## Finding the right biaxial strain in the (001) plane for a target strain normal to the plane of TiSi2O6 (C222)

We want to find the biaxial strain in the (001) plane at which TiSi2O6 (C222) has a strain normal to the plane of -1.105 %, to within 0.300 %. The calculations use rigid-ion Morse in LAMMPS. Calculations can be done at -2, -1, +1 and +2 % and at no other settings.

Starting at -2 %, we obtain 2.449 %. So far the result is too high. We know that a crystal that is stretched in a plane usually gets thinner across it. That points us to -1 %, and this run gives 1.243 %.

The last two runs, joined by a straight line, point to roughly +0.9 %. We take +1 %, the nearest option, which gives -1.262 %. That is within the tolerance, so the search ends here after three runs.